Our goal is a band gap of 2.7 eV, within 0.2 eV, among 11 crystals of three elements. We run HSE06@PBE in GPAW on one candidate at a time. All structures used here were first relaxed with PBE. Each candidate comes with a known mean atomic mass, listed below.

| candidate | structure | mean atomic mass (u) |
|---|---|---|
| Na5I2Cl3 | C2/m | 47.51 |
| NbPO5 | P4/nmm | 29.12 |
| RbNaF2 | R-3m | 36.61 |
| CdAs2O6 | P-31m | 39.81 |
| TaNbSe5 | Pmn2_1 | 95.53 |
| NaLi3F4 | Pm-3m | 14.98 |
| AlGaO3 | R-3c | 28.94 |
| ZnCdF4 | I4_1/amd | 42.30 |
| MgGa2O4 | spinel | 32.54 |
| Sr3Se2S | P-6m2 | 75.48 |
| LaInO3 | Pnma | 60.35 |

The choice is guided by what earlier results show for crystals of three elements: where the mean atomic mass is higher, the band gap is mostly smaller.

1. First we calculate MgGa2O4 and get 4.7 eV.
2. That is too high, so we move to a crystal with a higher mean atomic mass: Na5I2Cl3, at 47.51 u. It gives 4.4 eV.
3. We are above the target. The next crystal, LaInO3, has a higher mean atomic mass (60.35 u) and gives 4.0 eV.
4. Since the result is too high, the next candidate should have a higher mean atomic mass. We take Sr3Se2S (75.48 u) and get 3.1 eV.
5. The value is above the target, so we go to a higher mean atomic mass. TaNbSe5, with 95.53 u, gives 1.6 eV.

After five runs, the search ends without a match. Going by the results so far and the rule we used to choose candidates, the crystal we want should have a mean atomic mass between 75.48 u and 95.53 u, but none of the untried candidates falls in that range. The closest result was the one for Sr3Se2S, at 3.1 eV.